# Search over biaxial strain in the (001) plane for a set density in AlWO4 (Cmmm)

The question is at what biaxial strain in the (001) plane the density of AlWO4 (Cmmm) reaches 7.52 g/cm³, to within 0.01 g/cm³. It is answered by calculations with r2SCAN in the unnamed code. We can run at -0.75, 0, +0.75 and +1.5 % and at no other settings.

First run at 0 %: 7.68 g/cm³. Because stretching a crystal usually lowers its density, and the current value is too high, +1.5 % is the setting to try next. It gives 7.52 g/cm³. This meets the target of 7.52 g/cm³ to within the tolerance, and the search ends.